### Finding the strain along [0001] under uniaxial stress that gives Mg2Ni3P (R-3m) a chosen mean nearest-neighbour distance

Using MACE-MPA-0 in MACE 0.3.16, we look for the strain along [0001] under uniaxial stress that gives Mg2Ni3P (R-3m) a mean nearest-neighbour distance of 2.4253 Å, within 0.0010 Å. For this question the available settings are 0, +0.5, +1 and +1.5 %, and the answer must be drawn from among them.

The first run, at 0 %, gives 2.4190 Å. The value so far is too low. Since stretching a crystal usually moves its atoms apart, the next setting lies on the side that corrects this, and it is +0.5 %. It gives 2.4260 Å. The target of 2.4253 Å is thus met within the tolerance, and the search ends.